Using VASP with PBEsol, the minimum direct gap is calculated for one of 10 crystals that contain tin after another, until one comes within 0.070 eV of 0.975 eV. From earlier calculations, the candidates have the following values of mean nearest-neighbour distance.

```
candidate         structure  mean nearest-neighbour distance (Å)
SnNF           half-Heusler                                 2.26
SiSn3O8                 R-3                                 1.91
SnCO4                    C2                                 1.64
Zr3Sn3N8               Imm2                                 2.11
ZrSi2Ge4SnO16            Cm                                 1.87
Si14GeSn              P-4m2                                 2.37
Ba3Ti2SnO9             Pmm2                                 2.11
Sn4TeS7                 R3m                                 2.60
Si5Sn3                P-43m                                 2.47
Zr2NiPtSn2              R3m                                 2.65
```

For crystals that contain tin, earlier results point to a simple pattern: the mean nearest-neighbour distance and the minimum direct gap tend to move in opposite directions. A larger mean nearest-neighbour distance mostly means a smaller minimum direct gap, and the choice follows from that.

1. The first candidate is Si5Sn3, and its minimum direct gap comes out as 0.528 eV.
2. That is below the target. Next comes SnNF, with a smaller mean nearest-neighbour distance of 2.26 Å, and it gives 0.338 eV.
3. This does not follow the rule of thumb: SnNF moves away from the target. Other factors besides the mean nearest-neighbour distance play a part, so more candidates are tried. To bring the value up, a crystal with a smaller mean nearest-neighbour distance is needed. Zr3Sn3N8, with a mean nearest-neighbour distance of 2.11 Å, gives 1.005 eV.

That matches 0.975 eV within the tolerance, so this crystal is the one sought, found after three runs.